Minimum direct gap of CdS (zinc blende) versus pressure: search for a target value

The minimum direct gap of CdS (zinc blende) should reach 1.121 eV, within 0.008 eV. The pressure needed for this is found by PBEsol calculations in Quantum ESPRESSO. Runs can be made at 0, 2, 4 and 6 GPa and at no other settings.

We start at 0 GPa and obtain 0.971 eV. With the value of the first run too low at the extreme setting, the search can proceed in one direction only. It continues with 4 GPa, giving 1.081 eV. Fitting a straight line to the last two runs puts the target near 5.5 GPa. At 6 GPa, the nearest available setting, the result is 1.125 eV. With the target of 1.121 eV met within tolerance, no further run is needed. The search took three runs.

All runs described above, in the order performed:

| pressure (GPa) | minimum direct gap (eV) |
|---|---|
| 0 | 0.971 |
| 4 | 1.081 |
| 6 | 1.125 |